Finding the thickness of a film with (001) faces at which MgZnO2 (I4_1/amd) reaches a target minimum direct gap

The task is to bring the minimum direct gap of MgZnO2 (I4_1/amd) to 2.918 eV, within 0.006 eV, by changing the thickness of a film with (001) faces. Each run is an LDA calculation in SIESTA 5.4.2. The structures used here come from an earlier relaxation with PBEsol. The available settings are 4.3, 6.4, 8.5 and 10.6 Å. Runs at any other setting are not possible.

The first run, at 6.4 Å, gives 2.857 eV.

This lies below the target. A second run at 4.3 Å shows the direction. It gives 2.807 eV.

That step made things worse. We go the other way, to 8.5 Å, which gives 2.888 eV.

The last step went the right way, but not far enough. So we go on to 10.6 Å. It gives 2.919 eV.

That is within the tolerance, so the search stops here.

The next table gives every run from this text, from first to last.

```
thickness (Å),minimum direct gap (eV)
6.4,2.857
4.3,2.807
8.5,2.888
10.6,2.919
```